Target: a density of 4.233 g/cm³ for ZnS (wurtzite), within 0.010 g/cm³. The biaxial strain in the (11-20) plane is varied. Runs use PBEsol in GPAW. Runs are available only at -3, -2, -1 and 0 %.

At -1 %, the first run gives 4.260 g/cm³. So far the value is too high. The search moves to 0 % because stretching a crystal usually lowers its density. Result: 4.212 g/cm³. Settings -1 % and 0 % bracket the target of 4.233 g/cm³. Both miss the tolerance. 0 % comes closest, with 4.212 g/cm³. The target would be reached at about -0.4 % on a straight line between them.